This entry records a search among 13 crystals of space group P6_222 for one with a density of 6.2 g/cm³, to within 0.2 g/cm³. Candidates are calculated one after another using PBE in the unnamed plane-wave code. The mean atomic mass of each candidate, known beforehand, is given in the table below.

| candidate | mean atomic mass (u) |
|---|---|
| Al | 27.0 |
| GaP | 50.3 |
| Zn | 65.4 |
| Na | 23.0 |
| MoSi2 | 50.7 |
| CdSe | 95.7 |
| B2Br | 33.8 |
| Te | 127.6 |
| InAs | 94.9 |
| GaN | 41.9 |
| SiC | 20.0 |
| InP | 72.9 |
| B | 10.8 |

Previous results for crystals of space group P6_222 point to a common tendency, namely that a higher mean atomic mass mostly accompanies a higher density. This informs the choice.

First, Zn was calculated, giving 6.8 g/cm³. The value lies above the target. The next calculation was for MoSi2, which has a lower mean atomic mass (50.7 u), and the result was 6.2 g/cm³. The result matches the target of 6.2 g/cm³, so this is the crystal that was looked for. The search took two runs.